The aim here is to find which of 16 crystals that contain silicon has a formation energy of -0.30 eV/atom within 0.07 eV/atom, calculating the formation energy with LDA in VASP 6.6.1 for one candidate at a time. For each candidate, the volume per atom is already known from previous calculations and is shown below.

```
candidate           volume per atom (Å³)
Co4Si3Ge (R3)                       10.7
NiIrSi2 (P4mm)                      12.4
NbW2Si6 (C222)                      13.5
Mo6SiGe (Pm-3)                      14.4
Si5C (P3m1)                         16.3
HfTi3Si4 (Pmmm)                     14.5
Si2Ge2SnPb (Cm)                     25.9
CoNiSiSn (P4mm)                     13.3
Si3Ge4Sn (P-43m)                    22.4
Si2Sn (I4/mmm)                      18.7
SiGe7 (P3m1)                        22.2
SiC (wurtzite)                      10.2
Ga2Cd3SiO8 (Cm)                     11.4
ZrHfSiGe (Pmm2)                     17.6
ZrSi5N8 (Pm)                        11.3
Zr2Pt2Si3Ge (Pmm2)                  16.2
```

For crystals that contain silicon, previous results indicate that the formation energy is mostly higher when the volume per atom is larger, and the search made use of this.

The search begins with NbW2Si6, which gives a formation energy of -0.47 eV/atom. Being too low, the result leads to Mo6SiGe, a candidate with a larger volume per atom of 14.4 Å³. Its calculation gives -0.29 eV/atom. The search closes with Mo6SiGe, whose value of -0.29 eV/atom meets the target of -0.30 eV/atom, after two runs.